We have 12 crystals of space group P6_3/mmc, and we want the one whose density comes to 7.02 g/cm³, give or take 0.40 g/cm³. Each candidate gets its own PBE calculation in VASP. We don't have to calculate the mean atomic mass. It is already known for all candidates:

```
candidate  mean atomic mass (u)
Co3W2                    108.90
InSb                     118.29
W3Se                     157.62
ZnGeN                     50.67
RbGeBi                   122.36
BeCdO2                    38.36
KC                        25.55
Al3C                      23.24
VBiSe3                    99.37
NdHf                     161.37
Sc3Ga2As                  58.21
Si2B2C                    17.96
```

Among crystals of space group P6_3/mmc, earlier results show that a higher mean atomic mass mostly comes with a higher density. This guides which candidate we try next. Starting with Al3C, the density is 2.71 g/cm³. This is below the target. The next crystal is Sc3Ga2As, whose mean atomic mass of 58.21 u is higher. It gives 4.50 g/cm³. A straight line through the last two results puts the target at a mean atomic mass of about 107.44 u. Of the crystals left, Co3W2 comes closest with 108.90 u, and it gives 13.65 g/cm³. The result exceeds the target, so a lower mean atomic mass is needed. VBiSe3 has 99.37 u and gives 7.30 g/cm³. So this crystal is the one we wanted, and we are done.